## Locating a crystal with a specified density among crystals that contain nitrogen

The aim is to find, among 10 crystals that contain nitrogen, one with a density of 3.711 g/cm³ within 0.200 g/cm³. Candidates are calculated one by one using MACE-MPA-0 in MACE.

The candidates, with their known values of mean atomic mass, are as follows.

| candidate | mean atomic mass (u) |
|---|---|
| ScGaN2 (Pmmn) | 35.7 |
| SiGe3Sn4N8 (P1) | 52.1 |
| Ti2InN (P6_3/mmc) | 56.1 |
| ZrHgN2 (R-3m) | 80.0 |
| W2MoN3 (R32) | 84.3 |
| GaInC3N6 (R3c) | 27.7 |
| In2AsN (P-4m2) | 79.6 |
| YAl3P3N (Cm) | 34.6 |
| Al7InN8 (Cm) | 26.0 |
| Ga4AsN3 (P-43m) | 49.5 |

The choice of candidate is guided by earlier results for crystals that contain nitrogen: in these, the mean atomic mass and density mostly rise together, so a higher mean atomic mass points to a higher density.

The first candidate is ZrHgN2, with a calculated density of 9.697 g/cm³. Since the value is too high, ScGaN2 is tried next because of its lower mean atomic mass of 35.7 u. Its result is 5.591 g/cm³. The result lies above the target. We therefore move to a lower mean atomic mass and try Al7InN8 (26.0 u), which gives 3.833 g/cm³. With this result inside the tolerance, the crystal sought has been found.